# Which of the crystals that contain tantalum has the wanted Young's modulus

There are 13 crystals that contain tantalum to choose from. We want one with a Young's modulus of 138.8 GPa, give or take 5.0 GPa. We calculate one candidate at a time with SevenNet-0 in SevenNet 0.13.0.

The following table gives the volume per atom of every candidate, taken from earlier calculations.

```
candidate   structure  volume per atom (Å³)
Ta3NbCr2N6         P3                10.938
TaNbV2O8           Pm                11.740
ZrTa2NiSi4         Pm                15.812
TaNbV2O8         C222                12.899
TaRuO4         P2_1/c                10.518
TaAlCoNi         P4mm                12.950
Ca2TaAlO6      P4/mmm                11.886
TaNb3N4         P-6m2                10.887
ZrTaSiC           R3m                15.121
TaNbO4         P2_1/c                12.153
TaNbAs2O10       P4mm                13.509
HfTaRu2O8        C2/m                11.686
Ta3Nb          P4/mmm                18.309
```

The choice was guided by earlier results for crystals that contain tantalum. In that group, those with a larger volume per atom mostly have a lower Young's modulus.

1. The search begins with HfTaRu2O8. Its Young's modulus is 181.1 GPa.
2. The value is too high, so the next crystal needs a larger volume per atom. We try TaNbAs2O10 (13.509 Å³) and get 131.7 GPa.
3. The last two results give a linear estimate of about 13.247 Å³ for the volume per atom. Among those left, TaAlCoNi is nearest, at 12.950 Å³. It gives 142.3 GPa.

This is within the tolerance. So this crystal is the one, found after three runs.